This search targets a band gap of 2.803 eV, within 0.020 eV, for BaTiO3 (cubic perovskite). The variable is the biaxial strain in the (111) plane, and G0W0@PBEsol calculations in VASP supply each value. Before these calculations, the crystal structures had been relaxed with PBE. Only the settings -1.2, 0, +1.2 and +2.4 % enter the calculations, so the answer must come from among them.

The first run, at 0 %, gives 3.118 eV. The first value is too high, but the way down is not yet clear. A run at +2.4 % gives 2.817 eV. The value now falls within the tolerance, which ends the search after two runs.